Which of 11 crystals that contain hafnium has a band gap of 1.6 eV, within 0.1 eV? The band gap is calculated with WC in GPAW 26.7.0, one candidate at a time. The crystal structures were relaxed beforehand with PBE.

Candidates listed with their known mean atomic mass:

| candidate | mean atomic mass (u) |
|---|---|
| Sr2HfTiO6 (P4/mmm) | 49.8 |
| Zr3HfC2N2 (Cm) | 63.0 |
| ZrHfO4 (Cmmm) | 55.6 |
| ZrHfSi2 (P2_1/m) | 81.5 |
| Hf2Pb2P3Cl3 (P-6m2) | 97.1 |
| HfTi3O8 (Cmmm) | 37.5 |
| HfTi2SnS8 (C2/m) | 54.1 |
| HfSi2SnO8 (Pmmm) | 40.1 |
| Sr2HfPbO6 (P4/mmm) | 65.7 |
| HfSiGeSe6 (P2) | 83.7 |
| HfSiGe3SnAs8 (Pm) | 81.6 |

Earlier results for crystals that contain hafnium show that those with a higher mean atomic mass mostly have a smaller band gap. This trend guides the choice of candidates, and it applies only to crystals that contain hafnium. First candidate: Zr3HfC2N2, giving 0.0 eV. Below target, so a lower mean atomic mass is needed. HfTi3O8, at 37.5 u, gives 1.9 eV. A straight line through the last two results puts the target at a mean atomic mass of about 41.5 u. HfSi2SnO8 comes nearest among those left (40.1 u) and gives 1.7 eV. With this result the crystal meets the target of 1.6 eV, after three runs in all.